The question here is at which pressure the maximum zone-centre phonon frequency without LO shift of TiSiO4 (F-43m) reaches 1109.8 cm⁻¹, within 4.0 cm⁻¹. We answer it with PBEsol calculations in VASP. Only a fixed set of settings is available for runs, namely 0, 1.5, 3 and 6 GPa.

At 0 GPa, the first calculation gives 1070.6 cm⁻¹.

The first run already used the setting at one end of the range, and the result came out too low. That leaves only the settings on one side, so the next run uses 3 GPa, which gives 1109.9 cm⁻¹.

The target of 1109.8 cm⁻¹ is met within the tolerance, and the search ends here.

Interpolated between the runs, exactly 1109.8 cm⁻¹ falls at about 2.99 GPa.